The question here is which share of Y replaced by In brings the Debye temperature of Y3AlO6 (R3) to 478.0 K, within 1.0 K. We answer it with SevenNet-0 calculations in SevenNet 0.13.0. Only 0, 33.3, 66.7 and 100 % are available as settings for the runs.

To begin with, a run at 0 % gives 510.9 K.
The opening run sat at one end of the range of settings, and its value was too high. With only one direction left to explore, we move to 33.3 %, which produces 477.7 K.
With this result inside the tolerance, the search is complete after two runs.
If we interpolate between the runs, exactly 478.0 K falls at about 33.0 %.